### Matching a target Debye temperature among crystals that contain titanium

The question was which of 12 crystals that contain titanium had a Debye temperature of 433 K, within 20 K. The Debye temperature was calculated for one candidate at a time with r2SCAN in the unnamed plane-wave code.

Below, each candidate is listed with its mean nearest-neighbour distance, taken from earlier calculations.

```
candidate,mean nearest-neighbour distance (Å)
ZrTiAg (P4/nmm),2.8572
TiZnCu2Se2S2 (Fmm2),2.3203
TiSnO4 (Cmmm),1.9811
TiVC2 (P4/mmm),2.1101
SrTiO3 (I4/mcm),2.0989
Ti2CuRu (P4/mmm),2.6488
Ti3Zn (Cu3Au type),2.8291
TiNbCN (P4/mmm),2.1821
Hf2TiC2N (P-3m1),2.2436
BaSrHfTiO6 (Pmm2),2.1174
TiTaRuW (F-43m),2.7232
TiNbCu2 (Pmmm),2.6511
```

For crystals that contain titanium, earlier results indicated that the Debye temperature was mostly lower where the mean nearest-neighbour distance was larger. This rule guided the search. The calculation for TiVC2, the starting candidate, gave 976 K. Since the value exceeded the target, the next candidate was ZrTiAg, with a larger mean nearest-neighbour distance of 2.8572 Å. Its result was 305 K. Drawing a straight line through the previous two results pointed to a mean nearest-neighbour distance of about 2.7147 Å. Among those left, TiTaRuW (2.7232 Å) was closest. Its result was 320 K. A candidate with a smaller mean nearest-neighbour distance was needed because the result was too low. Ti2CuRu, with 2.6488 Å, gave 421 K. As this crystal met the target of 433 K, it was taken as the result of the search.